The goal is a mean nearest-neighbour distance of 2.5637 Å, within 0.0100 Å, found among 8 crystals that contain platinum. The mean nearest-neighbour distance of each candidate is calculated in turn with r2SCAN in the unnamed code. The candidates and their known mean atomic mass are as follows.

\begin{tabular}{lrr}
\hline
candidate & structure & mean atomic mass (u) \\
\hline
NiPtGe2 & Pmn2\_1 & 99.8 \\
La3Pt3As4 & I-43d & 130.2 \\
PdPtGe & Pm & 124.7 \\
HfPt3 & P6\_3/mmc & 190.9 \\
Cu2Pt & I4/mmm & 107.4 \\
BaPt4Si4 & I4/m & 114.4 \\
In3Pt2 & P-3m1 & 146.9 \\
CuPtMo6 & Pm-3 & 104.3 \\
\hline
\end{tabular}

In earlier results for crystals that contain platinum, the mean nearest-neighbour distance was mostly larger where the mean atomic mass was higher. This helps decide which candidate to try.

The search opens with BaPt4Si4, whose mean nearest-neighbour distance is 2.4959 Å.

That is below the target. A crystal with a higher mean atomic mass should help, so La3Pt3As4 (130.2 u) is next, giving 2.7721 Å.

The linear estimate is a mean atomic mass of about 118.3 u. PdPtGe, whose mean atomic mass is 124.7 u, comes nearest and gives 2.5092 Å.

After three runs, nothing fits. Judging from the results and the search rule, the mean atomic mass we need should lie between 124.7 u and 130.2 u, and no candidate left to try has a value there. Nearest was PdPtGe, with 2.5092 Å.